This exercise looks for an ionisation energy of 5.95 eV, within 0.05 eV, among 14 films with (11-20) faces. Candidates are run one after the other with rev-vdW-DF2 in CP2K 2026.2. Before the calculations, each structure was relaxed using PBEsol.

Previous calculations provide the band gap of each candidate. The table lists them.

```
candidate          crystal structure             film  band gap (eV)
ZnSnSbAs(11-20)                  R3m            8.5 Å            0.2
CdHgTeSe(11-20)                  R3m            4.5 Å            1.4
Al3InSb3As(11-20)                R3m           13.0 Å            0.4
Zn3CdHgS5(11-20)                 R3m            7.8 Å            1.7
Ga3AlN4(11-20)                  P3m1            6.3 Å            2.0
Zn3Hg2S5(11-20)                  R3m            3.9 Å            2.0
MgSnN2(11-20)                   P3m1            6.8 Å            0.5
In5As2P3(11-20)                  R3m            8.4 Å            1.1
Pb3SeS2(11-20)                 P-3m1            8.4 Å            1.2
CaScTlN2(11-20)                  R3m            3.4 Å            0.9
Al2GaAs2P(11-20)                P3m1            5.9 Å            0.3
Al2SbAs(11-20)                  P3m1            8.4 Å            1.3
SiGe3Sn2(11-20)                 P3m1  6.3 Å, H-capped            1.2
Al2AsP(11-20)                    R3m            7.9 Å            1.3
```

Earlier results for films with (11-20) faces show that those with a larger band gap mostly have a higher ionisation energy. This guides the choice of the next candidate.

For CdHgTeSe(11-20), the first candidate, the calculation gives 5.36 eV. Since the value is below the target, the next choice is Ga3AlN4(11-20), whose band gap is larger at 2.0 eV. The result is 6.11 eV. This is too high, so the next candidate has a smaller band gap: Zn3CdHgS5(11-20), with 1.7 eV. It gives 5.95 eV. The search ends with this crystal, which meets the target after three runs.